This search looks for an effective hole mass of 0.89 mₑ, within 0.05 mₑ, among 9 crystals of three elements. Each candidate is calculated in turn, using PBE+D3(BJ) in the unnamed code. The table lists the minimum direct gap of each candidate from earlier calculations.

```json
[
  {"candidate": "AlGaTe2", "structure": "P3m1", "minimum direct gap (eV)": 1.01},
  {"candidate": "TiSiS4", "structure": "P-4m2", "minimum direct gap (eV)": 1.18},
  {"candidate": "Hf2SeS3", "structure": "P3m1", "minimum direct gap (eV)": 1.34},
  {"candidate": "LuYCl6", "structure": "C2", "minimum direct gap (eV)": 4.71},
  {"candidate": "MgSn3O4", "structure": "Pmm2", "minimum direct gap (eV)": 1.82},
  {"candidate": "AgBiO2", "structure": "R-3m", "minimum direct gap (eV)": 2.05},
  {"candidate": "Hf2Se3S", "structure": "C2/m", "minimum direct gap (eV)": 0.39},
  {"candidate": "ZnSnSe2", "structure": "R3m", "minimum direct gap (eV)": 0.55},
  {"candidate": "CdSnO2", "structure": "P4mm", "minimum direct gap (eV)": 1.12}
]
```

Among crystals of three elements, a larger minimum direct gap mostly goes with a larger effective hole mass. Earlier results show this, and the search uses it.

First we calculate Hf2SeS3. The effective hole mass is 0.30 mₑ.

The result is below the target. Next is AgBiO2, whose minimum direct gap is larger, at 2.05 eV. It gives 1.54 mₑ.

A straight line through the last two results puts the target at a minimum direct gap of about 1.68 eV. Among those left, MgSn3O4 comes nearest (1.82 eV). It gives 0.70 mₑ.

After three runs, the search stopped without a hit. The expected range for the minimum direct gap is 1.82 eV to 2.05 eV. This follows from the results and the rule used to pick candidates. No untried candidate is inside this range. The best result was 0.70 mₑ, for MgSn3O4.